Calculations with PBE+D3(BJ), performed in GPAW 26.7.0, are used to determine the biaxial strain in the (001) plane at which LaMg (CsCl type) attains a Fermi velocity of 3.812 ×10⁵ m/s, to within 0.005 ×10⁵ m/s. The set of settings at which calculations were possible is limited to -3, -2, -1 and 0 %.

A first run is made at 0 %, giving 3.777 ×10⁵ m/s. A value that is too low at an extreme setting leaves only one direction open. Accordingly, -2 % was examined next, and it gave 3.842 ×10⁵ m/s. On a linear estimate from the last two points, the target should be reached at roughly -1.1 %. At -1 %, the nearest setting available, the calculation gives 3.813 ×10⁵ m/s. This value meets the target of 3.812 ×10⁵ m/s within the tolerance, so no further runs are required.

The following table gathers the runs described in this section, listed in the order in which they were performed.

```
strain (%),mean Fermi velocity (×10⁵ m/s)
0,3.777
-2,3.842
-1,3.813
```